In this example we ask which of 10 crystals of three elements has an effective hole mass of 0.238 mₑ, within 0.020 mₑ. The effective hole mass is calculated for one candidate at a time, using rSCAN in GPAW. We start from earlier calculations, which provide the minimum direct gap of each candidate. The following table summarizes them.

```
candidate         structure  minimum direct gap (eV)
TiPdGe         half-Heusler                    1.589
YGaO3      cubic perovskite                    3.908
HfRhBi         half-Heusler                    0.593
ScTaO4                P-4m2                    3.423
Ga3AsP2                P3m1                    1.652
TiPtGe         half-Heusler                    1.948
TiNiGe         half-Heusler                    1.628
Ga2AsP                  R3m                    1.414
Al5GaAs6               Pmm2                    1.772
TaIrGe         half-Heusler                    1.960
```

To choose among the candidates, we can draw on earlier results for crystals of three elements. In these, crystals with a larger minimum direct gap mostly have a larger effective hole mass. For the first run we choose YGaO3, and obtain 0.797 mₑ. Since the value is too high, the next candidate should have a smaller minimum direct gap. We take TaIrGe (1.960 eV) and find 0.650 mₑ. Because this is too high, the next run is for HfRhBi, a crystal with a smaller minimum direct gap (0.593 eV). It yields 0.243 mₑ. With this result we have found the crystal we were looking for, and no further candidates need to be examined.